Which of these 9 crystals that contain sulfur has an effective electron mass of 0.37 mₑ, within 0.01 mₑ? We find out by calculating one candidate after another with PBE+D4 in CP2K 2026.2. Structure relaxation was done separately, with PBE+D3(BJ). For every candidate, the band gap is available from earlier calculations. They are listed below.

```
candidate   structure  band gap (eV)
As4Se3S3           Cm          0.751
BiSbS2Br2      Pmn2_1          1.680
GaInSeS           R3m          0.548
Bi3SbS4Br4         Pm          1.718
BiSb3S4Br4         Pm          1.568
GaIn3Se3S        P3m1          0.465
Ga3InSe2S2       P3m1          0.932
Sb2SeSI2       Pmn2_1          1.386
In3Se2S            Cm          0.415
```

The choice is guided by earlier results for crystals that contain sulfur, in which a larger band gap mostly meant a larger effective electron mass.

Starting with In3Se2S, we get an effective electron mass of 0.08 mₑ.

Too low. So next a crystal with a larger band gap: BiSb3S4Br4, whose band gap is 1.568 eV. It gives 0.37 mₑ.

That fits, so the search stops with this crystal after two runs.